# Finding the pressure at which Al (fcc) reaches the wanted shear modulus

At what pressure does the shear modulus of Al (fcc) come to 43.9 GPa, within 1.0 GPa? The runs below, done with PBEsol in Quantum ESPRESSO, answer this. I should say that runs are possible at 0, 3, 6 and 12 GPa and at nothing in between.

I started at 0 GPa, which gave 34.1 GPa. Next comes 3 GPa, with a result of 40.3 GPa. The reason for this choice is that the first run, at an end of the available settings, gave a value that was too low, which leaves only one side open.

The linear estimate from the two latest runs is about 4.7 GPa. At 6 GPa, the nearest setting available, the result was 46.2 GPa. 3 GPa and 6 GPa are neighbouring settings, and the target of 43.9 GPa lies between their results, but neither comes within the tolerance. The closer of the two is 6 GPa, at 46.2 GPa. A straight line between the two results would reach 43.9 GPa at about 4.8 GPa.